Aim: a crystal among 10 crystals of space group Ima2 with a mean nearest-neighbour distance of 2.80 Å, within 0.04 Å. Method: PET-OMat-S in UPET, one candidate at a time.

The mean atomic mass is already known for each candidate:

```
candidate	mean atomic mass (u)
CsNaGeAs2	76
MgSnN2	43
GaInTeSe	98
GeSnN2	55
InBAsP	58
FeCoB	42
MgGeN2	31
K2BaSi4	47
MgSiN2	20
YZr2Al3Ni3	59
```

I guide the choice by a trend seen in earlier results for crystals of space group Ima2: those with a higher mean atomic mass mostly have a larger mean nearest-neighbour distance. My first calculation is for FeCoB. It gives 2.13 Å. The value is below the target. I move to CsNaGeAs2, whose mean atomic mass is higher (76 u), and obtain 2.79 Å. That matches the target of 2.80 Å within the tolerance, and I stop after two runs.